**TaO2 (P4_2/mnm): finding the pressure that gives a chosen lattice parameter c**

For TaO2 (P4_2/mnm), the lattice parameter c depends on the pressure. Runs with PBEsol in VASP are used to find where it equals 2.8418 Å, within 0.0020 Å. Runs are possible at 0, 3, 6 and 9 GPa and at no other setting.

At 0 GPa, the calculation yields 2.8541 Å.

The value so far is too high. It is known that pressure usually shortens the lattice parameters. The next setting is therefore 3 GPa, on the side this points to. It gives 2.8429 Å. This value is close enough to the target of 2.8418 Å. No further run is needed.